To find the strain along [110] under uniaxial stress that brings the density of PdBi2 (I4/mmm) to 12.125 g/cm³ within 0.004 g/cm³, runs with PBE+D3(BJ) in the unnamed plane-wave code are made at several settings. Runs could be performed at -3.6, -2.4, -1.2 and 0 % and at no other settings.

To begin with, a run at -3.6 % gives 12.151 g/cm³. Here the value was too high, and stretching a crystal usually lowers its density. The next setting chosen on that basis was -1.2 %, giving 12.099 g/cm³. The last two runs, joined by a straight line, point to about -2.4 %. The closest available setting, -2.4 %, gives 12.125 g/cm³. Since this is within the tolerance of the target value, the search was complete after three runs.